**A crystal with a set ionisation energy among films with (001) faces**

Which of 13 films with (001) faces has an ionisation energy of 5.335 eV, within 0.100 eV? The ionisation energy is calculated for one candidate at a time, with r2SCAN in VASP. Geometry relaxation was done separately, using PBE.

For each candidate, the band gap is already known from earlier calculations. The values are:

| candidate | crystal structure | film | band gap (eV) |
|---|---|---|---|
| Ge(001) | P4_32_12 | 8.9 Å, H-capped | 1.599 |
| Li2CO3(001) | C2/c | 8.7 Å | 5.796 |
| MgTi2O5(001) | Cmcm | 15.2 Å | 2.555 |
| MgTiN2(001) | Pnma | 10.7 Å | 1.499 |
| Si5Se2O8(001) | – | 9 Å, Se at the surface | 2.833 |
| ZnAs(001) | Pbca | 7.6 Å | 1.135 |
| KSbS2(001) | C2/c | 8.9 Å | 1.680 |
| Si(001) | Cmcm | 6.4 Å, H-capped | 0.974 |
| Ge5S2O8(001) | – | 9 Å, S at the surface | 1.889 |
| PbTe(001) | rock salt | 13.1 Å | 1.422 |
| SiGeO4(001) | P2/c | 4.7 Å | 4.273 |
| LaNbO4(001) | I4_1/a | 14.7 Å | 4.323 |
| MgH2(001) | rutile | 9.0 Å | 4.009 |

Among films with (001) faces, a larger band gap mostly goes with a higher ionisation energy. This is known from earlier results. The search uses it to pick candidates.

1. First: SiGeO4(001). Result: 8.326 eV.
2. The result is above the target. Si(001) has a smaller band gap (0.974 eV) and is tried next. It gives 4.686 eV.
3. Linear estimate from the last two results: band gap of about 1.562 eV. Nearest remaining candidate: Ge(001), 1.599 eV. Result: 5.317 eV.

The target was 5.335 eV. This crystal meets it. No further candidates are needed.